### Searching among platinum-doped crystals for a given maximum gap near the Fermi level

Here the search runs over 14 platinum-doped crystals. The aim is a maximum gap near the Fermi level of 2.3 eV, within 0.1 eV, and each candidate is calculated separately with r2SCAN+rVV10 in the unnamed code. The table below lists the distance to the site's neighbours of each candidate, as known from earlier calculations.

```
candidate,crystal structure,defect,mean distance to neighbours (Å)
SnS2,P6_3mc,"Pt-doped, cell of 24 atoms",2.4054
ZnO,wurtzite,"Pt-doped, cell of 36 atoms",2.1635
GeO2,P4_2/mnm,"Pt-doped, cell of 24 atoms",1.9737
SrTiO3,I4/mcm,"Pt-doped, cell of 40 atoms",1.9861
CdSiP2,I-42d,"Pt-doped, cell of 40 atoms",2.3554
MoSe2,P6_3/mmc,"Pt-doped, cell of 24 atoms",2.5505
MgSe,zinc blende,"Pt-doped, cell of 54 atoms",2.5275
HfS2,CdI2 type,"Pt-doped, cell of 27 atoms",2.4339
HgSe,P3_221,"Pt-doped, cell of 24 atoms",2.4679
ScNiSb,half-Heusler,"Pt-doped, cell of 48 atoms",2.6988
MoS2,P6_3/mmc,"Pt-doped, cell of 24 atoms",2.4352
Hf3N4,I-43d,"Pt-doped, cell of 28 atoms",2.3432
BiFeO3,R3c,"Pt-doped, cell of 40 atoms",2.0487
Si3N4,P6_3/m,"Pt-doped, cell of 42 atoms",1.9989
```

Among platinum-doped crystals, a larger distance to the site's neighbours has mostly gone together with a smaller maximum gap near the Fermi level in earlier results, and the search makes use of this.

We begin with Pt-doped BiFeO3 and obtain 1.1 eV.

This is too low, so the next candidate should have a smaller distance to the site's neighbours: Pt-doped GeO2, with a distance to the site's neighbours of 1.9737 Å. It gives 2.2 eV.

This crystal satisfies the search, which ends here after two runs.